This study identifies, by calculation, the pressure required for the maximum zone-centre phonon frequency without LO shift of W2MoSi6 (C222) to equal 435 cm⁻¹ within 1 cm⁻¹. All runs use PBEsol as implemented in VASP. The settings considered here are limited to 0, 2.5, 5 and 10 GPa.

The first calculation, at 0 GPa, gives 421 cm⁻¹. Because the first run, performed at the limiting setting, fell short of the target, the search is confined to one side, and 2.5 GPa is evaluated next, yielding 428 cm⁻¹.

A linear estimate from the two latest runs gives approximately 5.0 GPa. Running at the nearest available setting, 5 GPa, yields 435 cm⁻¹. The target is reproduced within the tolerance, and the search terminates at this point.